## Searching crystals of space group P312 that contain oxygen for a chosen elastic constant C11

Among 12 crystals of space group P312 that contain oxygen, we looked for one with an elastic constant C11 of 244 GPa, allowing 2 GPa, and evaluated the candidates one by one with MACE-MPA-0 in MACE.

From earlier calculations, the candidates have the following values of mean nearest-neighbour distance.

| candidate | mean nearest-neighbour distance (Å) |
|---|---|
| CaNbAsO6 | 1.95 |
| LuTiSeO6 | 1.98 |
| CaMoSnO6 | 2.03 |
| CaBiAsO6 | 1.97 |
| CaZrMoO6 | 2.03 |
| CaHfMoO6 | 2.02 |
| Hf6CO | 2.24 |
| LaTiSO6 | 1.83 |
| LuTiTeO6 | 2.03 |
| InAg5PO6 | 2.02 |
| PbSbPO6 | 1.87 |
| LuTiSO6 | 1.82 |

Earlier results for crystals of space group P312 that contain oxygen show that those with a larger mean nearest-neighbour distance mostly have a lower elastic constant C11, which guides the choice among these candidates.

The search began with CaZrMoO6, with a result of 205 GPa.

The result is under the target, so the next choice was LuTiSO6, with its smaller mean nearest-neighbour distance of 1.82 Å. It gives 271 GPa.

The last two results, taken on a straight line, call for a mean nearest-neighbour distance near 1.91 Å, and the best match remaining, PbSbPO6 with 1.87 Å, gives 245 GPa.

The result falls within the tolerance, so this is the crystal the search was looking for.